In this section I look for the biaxial strain in the (0001) plane that brings the band gap of MgZnO2 (P-6m2) to 0.963 eV, within 0.010 eV, with calculations done in PySCF at the PBEsol+D3(BJ) level. The crystal structures used here had already been relaxed with PBEsol before these calculations were carried out. Only the settings -2, -1, 0, +1 and +2 % were available for the runs.

The search begins at 0 %, where the result is 1.007 eV. Because the value is too high and the direction is not yet known, the next run was made at +2 %, and it gives 0.867 eV. Drawing a straight line through the last two results, the target would be reached at about +0.6 %. The closest setting available is +1 %, and it gives 0.932 eV. Neither 0 % nor +1 % meets the tolerance, although the target of 0.963 eV lies between their results and the two settings are neighbours. The closest result is 0.932 eV, from +1 %. Drawing a straight line between both results gives about +0.6 % for the target.

The table below lists all of the runs described above, in the order in which they were carried out.

| strain (%) | band gap (eV) |
|---|---|
| 0 | 1.007 |
| 2 | 0.867 |
| 1 | 0.932 |